Finding a target band gap within crystals of space group Cm

The task is to find, among 12 crystals of space group Cm, a crystal whose band gap is 0.8 eV, within 0.1 eV. Each candidate is calculated in turn with r2SCAN as implemented in GPAW. The geometries were taken from a preceding relaxation with PBE.

The mean atomic mass of each candidate is already known and is listed below.

| candidate | mean atomic mass (u) |
|---|---|
| AlGa4Sb2As2P | 73.02 |
| GaIn5AsN5 | 65.73 |
| Cd4B3SbO10 | 42.43 |
| Ge6SnTe6Se | 99.93 |
| GaIn4As2P3 | 77.18 |
| AlIn3As2P2 | 72.90 |
| AlGa4P5 | 46.07 |
| AlGa2B3P6 | 32.06 |
| Zn3AlGa2In3O12 | 42.81 |
| Zr2TiPb3O9 | 66.39 |
| Al4SbAsP2 | 45.82 |
| SiGeN2O | 28.95 |

Earlier results for crystals of space group Cm show that those with a higher mean atomic mass mostly have a smaller band gap. This tendency guides the choice among the candidates.

The search begins with Zr2TiPb3O9. Its band gap is 3.2 eV. The value exceeds the target, so we turn to a higher mean atomic mass and calculate Ge6SnTe6Se (99.93 u), which yields 0.5 eV. Because this is too low, the search moves to GaIn4As2P3, a crystal with a lower mean atomic mass of 77.18 u. Its result is 0.5 eV. The result lies below the target. Moving to a lower mean atomic mass, we calculate AlIn3As2P2 (mean atomic mass 72.90 u) and find 0.8 eV. This value agrees with the target of 0.8 eV within the tolerance, so this crystal is the one looked for.